Searching crystals that contain hydrogen for a target bulk modulus

This record asks which of 12 crystals that contain hydrogen has a bulk modulus of 104.1 GPa, to within 4.0 GPa. The bulk modulus is calculated for one candidate at a time with PET-OMAD-S in UPET 0.3.1.

Earlier calculations give the following values of mean nearest-neighbour distance for the candidates:

```
candidate         structure  mean nearest-neighbour distance (Å)
LuHO2                Pmn2_1                                1.446
LuTiH4               P4/mmm                                1.959
BaGaSiH                P3m1                                2.127
MgTlH3     cubic perovskite                                2.152
CaH2                   Pnma                                2.268
SrGa2H2               P-3m1                                1.867
ScBiH6                Fm-3m                                1.988
Mg2AsH               P4/mmm                                2.271
K3NaH4                Pm-3m                                2.723
KNaH2                P4/mmm                                2.631
RbKH2                P4/mmm                                2.890
CsH               rock salt                                3.127
```

The choice was guided by earlier results for crystals that contain hydrogen: where the mean nearest-neighbour distance is larger, the bulk modulus is mostly lower. The search begins with KNaH2, whose bulk modulus comes out at 16.4 GPa. As the result falls short of the target, the next candidate has a smaller mean nearest-neighbour distance. LuHO2 (1.446 Å) yields 105.2 GPa. That matches 104.1 GPa closely enough, so the search stops after two runs.